**Searching crystals that contain manganese for a wanted band gap**

The task is to find a crystal among 11 crystals that contain manganese whose band gap is 1.71 eV. A deviation of 0.09 eV is allowed. We calculate one candidate after another with mBJ in VASP. The atomic positions and cells had already been relaxed with r2SCAN. For all candidates, the mean atomic mass is known in advance. It is listed below.

| candidate | mean atomic mass (u) |
|---|---|
| CaMnC2O6 (R-3) | 22 |
| MnO2 (P4_2nm) | 29 |
| BaMnO3 (R3m) | 48 |
| Mn2AlCo (F-43m) | 49 |
| ZrMnO3 (R-3) | 39 |
| MnGeO3 (R-3) | 35 |
| MgMnO2 (P2_1/m) | 28 |
| Sc4MnZnSe8 (F-43m) | 67 |
| MnCuO2 (P-1) | 38 |
| MnCdTe2 (Cm) | 106 |
| MnSnO3 (R-3) | 44 |

Earlier data on crystals that contain manganese help here. In these, the band gap is mostly smaller where the mean atomic mass is higher. This tells us which candidate to try.

We begin with MnCuO2, which gives 1.22 eV. We are below the target. Next is MnO2, with a lower mean atomic mass of 29 u. Its result is 1.69 eV. The tolerance is met. We have found the crystal we were looking for.